We looked for a crystal with a maximum gap near the Fermi level of 2.98 eV, within 0.10 eV, among 10 point defects in crystals that contain aluminium. Each candidate was calculated in turn with LDA in Quantum ESPRESSO 7.5. Previous calculations supplied the change in volume per atom of all candidates, which are set out in the following table.

```
candidate  crystal structure                      defect  change in volume (%)
AlGaIn2O6              P-6m2  Cl-doped, cell of 40 atoms                  4.04
YScAlN3                 P3m1  Pb-doped, cell of 24 atoms                  0.50
NbAlO4                  Cmmm   N-doped, cell of 24 atoms                  0.65
AlInO3                   R3c  Ge-doped, cell of 40 atoms                 -0.28
AlB5N6                    Cm   P-doped, cell of 48 atoms                  3.42
Al2AsP                 P-4m2  Ge-doped, cell of 32 atoms                  0.23
ScAlInN3                P3m1   C-doped, cell of 24 atoms                  1.07
AlIn3As3P                R3m                    8.33% Mg                 -0.55
GaAl3N4                 P3m1   O-doped, cell of 32 atoms                  1.02
Al5Ga3N8                  Cm  Ge-doped, cell of 32 atoms                  1.15
```

Among point defects in crystals that contain aluminium, a larger change in volume per atom had mostly gone with a larger maximum gap near the Fermi level in earlier results. The choice of candidates followed this trend.

The search began with N-doped NbAlO4, which gave 1.15 eV.

The value lay below the target. The next candidate therefore had a larger change in volume per atom: P-doped AlB5N6, with 3.42 %, which gave 3.90 eV.

As the value was above the target, Ge-doped Al5Ga3N8 was calculated next, having a smaller change in volume per atom, 1.15 %. It gave 3.07 eV.

This crystal matched the target, and the search was complete after three runs.